The task is to find, among 14 crystals that contain tin, one whose bulk modulus is 82.22 GPa to within 6.00 GPa. Each candidate is calculated separately with MACE-MPA-0 in MACE. The table below lists the volume per atom of every candidate, taken from earlier calculations.

\begin{tabular}{lrr}
\hline
candidate & structure & volume per atom (Å³) \\
\hline
Co3Ni4Sn4 & P3m1 & 14.586 \\
Si6GeSn & P-42m & 22.544 \\
Co4GeSn & P-6m2 & 12.709 \\
Cd2SiSnN4 & Pc & 14.109 \\
Ni4CuAg7Sn4 & Pm & 16.903 \\
Ge2SnPb & R3m & 30.322 \\
Cs2SnI6 & Fm-3m & 48.214 \\
YMn6Si3Ge2Sn & P-6m2 & 14.599 \\
CoNiCuSn & P2\_1/m & 13.322 \\
Mg2SiSnN4 & Ama2 & 12.679 \\
TiSi2SnO8 & Cmmm & 9.683 \\
Mn3Ni3Sn2 & Pm & 14.245 \\
Ti5GeSnC5 & Cm & 11.825 \\
Hg2Sn2Te3Se & P4/mmm & 29.819 \\
\hline
\end{tabular}

In crystals that contain tin, as earlier results show, the bulk modulus is mostly lower where the volume per atom is larger. This points to which candidate to take.

The search starts with Mn3Ni3Sn2, which gives 105.22 GPa.

The result is above the target. We therefore turn to a crystal with a larger volume per atom, namely Ni4CuAg7Sn4 (16.903 Å³), and obtain 83.02 GPa.

Its value matches the target of 82.22 GPa within the tolerance, and the search stops after two runs.